PET-OMAD-S calculations in UPET 0.3.1 are used to find the strain along [111] under uniaxial stress at which the mean nearest-neighbour distance of CdS (zinc blende) equals 2.5268 Å to within 0.0005 Å. Runs are available at -1.5, -0.75, 0, +0.75 and +1.5 % and at no other settings.

The first run, at 0 %, gives 2.5236 Å. The value obtained so far is too low. Since stretching a crystal usually moves its atoms apart, the next run uses +1.5 %, which gives 2.5271 Å. The result is close enough to the target of 2.5268 Å, and no further runs are needed.